Target: a density of 4.987 g/cm³ within 0.300 g/cm³. Candidates: 11 crystals that contain aluminium. Calculations: rev-vdW-DF2, VASP, one at a time. Each candidate, with its mean atomic mass, which is already known:

```
candidate     structure  mean atomic mass (u)
AlPN2              Pmma                  21.5
AlBN2                Pm                  16.5
Al3Mo            I4/mmm                  44.2
AlPt3Pb2I2         Imm2                 160.1
Ta2Al3Rh       P6_3/mmc                  91.0
LuAl2BiO6        P4/mmm                  53.4
NaAlBrN             R3m                  36.0
Ti2AlFeO6          Pmm2                  27.5
AlInB2N4          P-6m2                  27.4
AlSb        zinc blende                  74.4
Al4B2As3N3         P3m1                  33.0
```

Among crystals that contain aluminium, a higher mean atomic mass has mostly gone with a higher density in earlier results. The choice of candidate follows this trend.

The first candidate is Ti2AlFeO6. Its density: 4.076 g/cm³. Too low. Next candidate, higher in mean atomic mass: Al3Mo (44.2 u), with 4.880 g/cm³. The target is 4.987 g/cm³, and this crystal meets it. Total: two runs.